This search covers 13 crystals of three elements, and the aim is an effective hole mass of 0.363 mₑ within 0.040 mₑ. Candidates are calculated one by one with r2SCAN in GPAW. Structures used here come from an earlier relaxation with PBEsol. Listed below is the minimum direct gap of every candidate, as obtained in earlier calculations.

```
candidate  structure  minimum direct gap (eV)
SiGe2Sn        I-42d                      0.8
MgCdTe2         P3m1                      1.9
LaPS4            I-4                      2.4
LaLuO3          P3m1                      4.9
ScAlO3           R3c                      5.4
Al3As2P         Imm2                      1.9
MgCd2Te3        P3m1                      1.7
BPS4             I-4                      2.7
GaAgSe2        I-42d                      0.8
HgCdTe2         P3m1                      0.3
MgZn3Se4       I-42m                      2.2
GaAlN2           R3m                      3.4
Ga2CdS4       spinel                      2.1
```

In earlier results for crystals of three elements, the effective hole mass is mostly larger where the minimum direct gap is larger. This is used to choose the next candidate. For HgCdTe2, the first candidate, the effective hole mass comes out as 0.096 mₑ. Since the result is below the target, the next candidate has a larger minimum direct gap. The choice is MgCd2Te3 (1.7 eV), which gives 0.280 mₑ. A straight line through the last two results puts the target at a minimum direct gap of about 2.3 eV. Of those left, MgZn3Se4 comes nearest (2.2 eV), and it gives 0.345 mₑ. That value lies close enough to 0.363 mₑ, and this crystal ends the search after three runs.